We search 8 films that contain cadmium for an electron affinity of 4.553 eV. The tolerance is 0.040 eV. Candidates are calculated one after the other with PBE+D3 in GPAW. Structural relaxation was done separately, with PBE.

The table lists the band gap of each candidate, taken from earlier calculations.

| candidate | crystal structure | film | band gap (eV) |
|---|---|---|---|
| CdS(10-10) | wurtzite | 10.9 Å | 1.429 |
| CaCdF4(100) | Pmmn | 5.8 Å | 3.609 |
| ZnCdTe2(11-20) | P3m1 | 9.0 Å | 1.769 |
| CdHgTeSe(11-20) | R3m | 4.6 Å | 1.756 |
| CdSnO3(100) | C2/m | 17.4 Å | 0.772 |
| Cd2TeSe(11-20) | P3m1 | 9.1 Å | 1.460 |
| MgZnCdTe3(11-20) | P3m1 | 6.8 Å | 1.816 |
| CdTe(10-10) | wurtzite | 8.1 Å | 1.444 |

This trend holds for films that contain cadmium in earlier results: a larger band gap mostly means a smaller electron affinity. It guides the next choice.

The first candidate is CdHgTeSe(11-20). Its electron affinity comes out at 3.542 eV. Since this is too low, a crystal with a smaller band gap is taken next: CdSnO3(100), with a band gap of 0.772 eV, which gives 6.078 eV. A straight line through the last two results puts the target at a band gap of about 1.364 eV. Of the remaining candidates, CdS(10-10) comes nearest, at 1.429 eV. It gives 4.526 eV. This crystal is the one sought, and the search stops.